At which biaxial strain in the (0001) plane does the density of BaCaSb4O12 (P-31m) reach 5.311 g/cm³, within 0.009 g/cm³? Calculations with MACE-MPA-0+D3(BJ) in MACE answer this. Runs can only be done at -1.6, -0.8, 0, +0.8 and +1.6 %. Nothing in between is available.

A first run at 0 % gives a value of 5.357 g/cm³. The value so far is too high. Since stretching a crystal usually lowers its density, the next run moves to +0.8 %, which gives 5.310 g/cm³. After two runs, the setting +0.8 % gives 5.310 g/cm³ and meets the target.